Among 11 crystals that contain lead, I want the one whose band gap comes to 2.008 eV within 0.080 eV. The band gap is calculated with vdW-DF-cx in SIESTA, candidate by candidate. Earlier calculations give the following mean nearest-neighbour distance for the candidates:

```
candidate          structure  mean nearest-neighbour distance (Å)
ZrSnPb2O6               Pmm2                                2.153
TiTaPb2O6             P4/mmm                                2.144
Ge2Pb2Se7S                Cm                                2.635
PbSnS2                Pmc2_1                                2.705
HfTi2Pb3O9             P-3m1                                2.126
IrPb               NiAs type                                2.791
PbTiO3      cubic perovskite                                2.133
Pb8SeS7                 P2/m                                2.981
FePb2TeSe2              P3m1                                2.894
K2PbO3                Cmc2_1                                2.316
Rb2PbO3               Cmc2_1                                2.364
```

Among crystals that contain lead, a larger mean nearest-neighbour distance has mostly gone with a smaller band gap in earlier results, so I let the mean nearest-neighbour distance guide my choice.

I start with PbSnS2: 0.840 eV.

Too low. I switch to a smaller mean nearest-neighbour distance, choosing K2PbO3 at 2.316 Å: 1.193 eV.

Below target, so I go to HfTi2Pb3O9, with a smaller mean nearest-neighbour distance of 2.126 Å, and get 2.085 eV.

It matches 2.008 eV within the tolerance, so this is the crystal I wanted.